## Finding the pressure that gives PbTiO3 (cubic perovskite) the wanted lattice parameter a

Here the target is a lattice parameter a of 3.9057 Å for PbTiO3 (cubic perovskite), within 0.0030 Å, and the quantity we vary is the pressure. Calculations are done with PBEsol in VASP. Keep in mind that calculations are available only at 0, 2.5, 5 and 10 GPa, so the answer has to be one of these settings.

Starting at 0 GPa, we find 3.9213 Å.

So far the result is too high. Recall that pressure usually shortens the lattice parameters. Following that, we try 2.5 GPa next and obtain 3.9047 Å. This meets the target of 3.9057 Å within the tolerance, so no further runs are needed.